Let us find, among 13 crystals with the wurtzite structure, one whose minimum optical phonon frequency is 27 cm⁻¹ within 5 cm⁻¹. We calculate the candidates one by one with PET-MAD-S 1.6+D3(BJ) in UPET.

We start from the mean nearest-neighbour distance of the candidates, which earlier calculations provide:

```
candidate	mean nearest-neighbour distance (Å)
GaN	1.940
ZnO	1.963
AlN	1.882
CdTe	2.821
HgTe	2.825
GaP	2.346
AlSb	2.662
LiCl	2.348
InN	2.153
AlP	2.360
CuCl	2.289
CdSe	2.639
ZnSe	2.440
```

Among crystals with the wurtzite structure, a larger mean nearest-neighbour distance has mostly gone with a lower minimum optical phonon frequency in earlier results, which tells us where to look.

As a first try we take AlN. The calculated minimum optical phonon frequency is 249 cm⁻¹. Too high a result points to a larger mean nearest-neighbour distance, and HgTe, at 2.825 Å, is calculated next, yielding 20 cm⁻¹. Using a linear estimate through the last two points, we aim for a mean nearest-neighbour distance of about 2.796 Å. That leads us to CdTe, with 2.821 Å, and the result is 28 cm⁻¹. This crystal fits the target, and the search is done.